ZrNCl (R-3m): adjusting biaxial strain in the (0001) plane to reach a required effective electron mass

In this example, runs with LDA in CP2K are made at different settings of biaxial strain in the (0001) plane until the effective electron mass of ZrNCl (R-3m) lies within 0.007 mₑ of 0.810 mₑ. Calculations are available only at the following settings: -4.5, -3, -1.5 and 0 %.

A first calculation at 0 % gives 0.852 mₑ.

An extreme setting was used first, and the value it produced is above the target. Because no setting lies further out, the search proceeds inward to -1.5 %, which gives 0.807 mₑ.

This meets the target of 0.810 mₑ within the tolerance. The search is complete.

By interpolation between the runs, the exact target of 0.810 mₑ would lie at about -1.40 %.